Ti7C3N4 (R3m): in-plane stress controlled by biaxial strain in the (11-20) plane

To locate the biaxial strain in the (11-20) plane that brings the in-plane stress of Ti7C3N4 (R3m) to 8.992 GPa (tolerance 0.900 GPa), we carried out a series of PBEsol calculations with the unnamed plane-wave code. Calculations are available only at the following settings: -1.5, -0.75, +0.75 and +1.5 %.

The search started at -1.5 % with a result of -9.619 GPa. Because more stretching needs more tensile stress, a value that is too low indicates on which side the target lies. The next run was therefore made at +0.75 % and yielded 4.432 GPa.

Drawing a straight line through the two most recent runs gives an estimate of about +1.48 %. The nearest setting available is +1.5 %, which yields 8.659 GPa. The result is within the tolerance, so no further runs were required.

The calculations described above are listed in the following table in the order in which they were performed.

```
strain (%),in-plane stress (GPa)
-1.5,-9.619
0.75,4.432
1.5,8.659
```